Goal: a volume per atom of 14.29 Å³, within 0.70 Å³, among 10 crystals of space group Pmm2. Method PBE, program GPAW 26.7.0, one crystal per run.

Listed below: candidates and mean atomic mass (known beforehand).

```
candidate	mean atomic mass (u)
Li3Pt3Sn2	105.44
Lu2Zn3In3	111.32
SrZr2PbO6	57.33
Au6GeSn	171.64
CdHgTeSe	129.89
BaCaZr2O6	45.59
Cd4Te2SeS	101.98
AlInSbAs	84.62
In3Cu4Sn	89.67
Ta3SbO10	58.90
```

The choice of candidates relies on earlier results for crystals of space group Pmm2, in which a higher mean atomic mass has mostly come with a larger volume per atom. Began with Au6GeSn, which gives 19.08 Å³. Above target, so lower mean atomic mass next: CdHgTeSe, mean atomic mass 129.89 u, gives 33.18 Å³. CdHgTeSe moved the result away from the target, against the rule of thumb. Mean atomic mass does not decide alone. Search continues. Since the result is too high, SrZr2PbO6 is chosen for its lower mean atomic mass (57.33 u). It gives 14.72 Å³. This crystal fits. No further candidates checked.